At what biaxial strain in the (001) plane does the band gap of SiGe5N8 (Pm) reach 4.12 eV, to within 0.02 eV? We answer this with calculations using HSE06@PBE in GPAW 26.7.0. The calculations were done on structures relaxed beforehand with a separate method, r2SCAN. We are restricted to the settings -0.8, 0, +0.8 and +1.6 %, and no other runs can be performed.

Our first run is made at +1.6 %, and it gives 3.77 eV. The value from the first run, made at an extreme setting, is too low. Because no setting lies further out on that side, the search must turn toward the others, and the next run, with +0.8 %, gives 3.92 eV.

From a linear estimate through the last two runs, the target should lie near -0.27 %. The closest setting on offer is 0 %, which gives 4.04 eV. If the last two results are joined by a straight line, the target falls at about -0.53 %. We calculate at -0.8 %, the available setting nearest to it, and get 4.12 eV. The result is within the tolerance of the target, so we stop here, having made four runs.